The task is to find which of 11 crystals that contain barium has a maximum zone-centre phonon frequency without LO shift of 647.7 cm⁻¹, within 20.0 cm⁻¹. The maximum zone-centre phonon frequency without LO shift is calculated for one candidate at a time with PET-OMat-S in UPET 0.3.1.

The candidates and their known values of the mean atomic mass are listed below.

\begin{tabular}{lrr}
\hline
candidate & structure & mean atomic mass (u) \\
\hline
BaSrHf2Au4Bi4 & R3m & 184 \\
Ba2VNiO6 & P4/mmm & 48 \\
Ba2NaLiSb2 & P-62m & 91 \\
Ba2CuB6O12 & R-3 & 28 \\
BaMn2CdO6 & P-6m2 & 46 \\
Ba3SeS2 & P-3m1 & 93 \\
BaCdSeO & Cmcm & 86 \\
Ba2NbAlSe6 & P4/mmm & 87 \\
Ba3AgN & P6\_3/mmc & 107 \\
BaSrTa2O6 & P4/mmm & 68 \\
Ba2CaN2 & I4/mmm & 69 \\
\hline
\end{tabular}

Among crystals that contain barium, a higher mean atomic mass has in earlier results mostly gone with a lower maximum zone-centre phonon frequency without LO shift, and the selection is made accordingly. The first calculation, for Ba2VNiO6, yielded 603.1 cm⁻¹. The value lies below the target. The next calculation was for BaMn2CdO6, which has a lower mean atomic mass (46 u), and the result was 645.7 cm⁻¹. The result matches the target of 647.7 cm⁻¹, so this is the crystal that was looked for. The search took two runs.